Sought among 10 crystals that contain tantalum: a density of 15.0 g/cm³, within 0.3 g/cm³. Candidates are calculated one at a time with PBE in VASP. Already known mean atomic mass per candidate:

| candidate | mean atomic mass (u) |
|---|---|
| TaN (zinc blende) | 97 |
| Sc3Ta (P6_3/mmc) | 79 |
| ZrTa3 (I4/mmm) | 159 |
| Ta3Ga (P6_3/mmc) | 153 |
| Ta4IrGe (F-43m) | 165 |
| Ta3S4Br (Pm-3m) | 94 |
| Ta2SiO2 (P-3m1) | 84 |
| Ta2SiN2 (R-3m) | 84 |
| TaBr5 (R-3m) | 97 |
| TaVN2 (P4/mmm) | 65 |

Previous results for crystals that contain tantalum mostly pair a higher mean atomic mass with a higher density, and candidates are chosen accordingly.

First candidate: Ta3S4Br, 9.1 g/cm³. Since the target is undershot, the next candidate is Ta3Ga, whose mean atomic mass is higher at 153 u, and it returns 14.5 g/cm³. Linear estimate for mean atomic mass: about 158 u. Next ZrTa3, the nearest remaining at 159 u: 13.5 g/cm³. Against the rule of thumb, the result for ZrTa3 moved away from the target. Mean atomic mass alone does not decide it. Search continues. Since the result falls short, the next pick has a higher mean atomic mass: Ta4IrGe at 165 u, yielding 15.0 g/cm³. Match found after four runs: this crystal meets 15.0 g/cm³ within tolerance.